The aim is to identify, among 9 crystals of space group P-42_1m, a crystal whose volume per atom is 26.479 Å³ to within 0.500 Å³. Candidates are calculated one after another with PET-OMat-S using UPET. Listed below is the mean atomic mass of each candidate, which is known beforehand.

```
candidate  mean atomic mass (u)
TaAlO4                    45.32
WO3                       57.96
NbAlO4                    30.65
TaNbO4                    56.31
ZrHfO4                    55.62
VAlO4                     23.65
AlAgTe2                   97.51
Ag3Se2                    96.31
TiGeO4                    30.75
```

The search draws on a tendency seen in earlier results for crystals of space group P-42_1m, where those with a higher mean atomic mass mostly also have a larger volume per atom.

1. TaNbO4 is taken first. Its volume per atom comes out as 12.124 Å³.
2. This result is too low. A crystal with a higher mean atomic mass is therefore next. This is AlAgTe2, with a mean atomic mass of 97.51 u. It gives 26.234 Å³.

As the result falls within the tolerance, this crystal is the one the search was for.